Calculations with PBEsol in VASP are used to determine the pressure at which FeNiPd2 (P2/m) attains a density of 11.04 g/cm³, to within 0.03 g/cm³. Only the settings 0, 4, 8 and 12 GPa are open to calculation, which means that the value in question has to be located within this fixed set.

At 0 GPa, the starting point, the result is 10.47 g/cm³. It is known that pressure raises the density. With the current value too low, this fixes the side on which the search must continue, and the run with 4 GPa returned 10.67 g/cm³. Taking the last two results as lying on a straight line gives an estimate of about 11.4 GPa for the target. The closest setting available is 12 GPa, where the calculation gives 11.03 g/cm³. That is close enough to 11.04 g/cm³, so no further run is needed.